# Finding a crystal with a set elastic constant C44 among elemental crystals

Among 12 elemental crystals, the aim was an elastic constant C44 of 112.10 GPa to within 9.00 GPa. Each candidate was calculated in turn with WC in SIESTA 5.4.2.

Values of volume per atom for all candidates were already available from earlier calculations:

```
candidate,volume per atom (Å³)
Mg (I4/mmm),22.490
As (Pm-3m),20.336
Fe (fcc),9.999
Na (bcc),36.433
In (I4/mmm),26.234
Ag (P6_3/mmc),16.859
In (bcc),26.320
Fe (bcc),11.014
C (diamond),5.742
Ge (diamond),23.504
Pb (fcc),30.827
Na (I4/mmm),36.360
```

We relied on a trend seen earlier for elemental crystals, where those with a larger volume per atom mostly had a lower elastic constant C44. We started with As, which gave 25.26 GPa. To bring the value up, we picked Ag, with a smaller volume per atom of 16.859 Å³, and obtained 29.92 GPa. The result was below the target, so Fe (bcc) came next, at a smaller volume per atom of 11.014 Å³. It gave 112.32 GPa. With this result the crystal was identified, and the search was complete.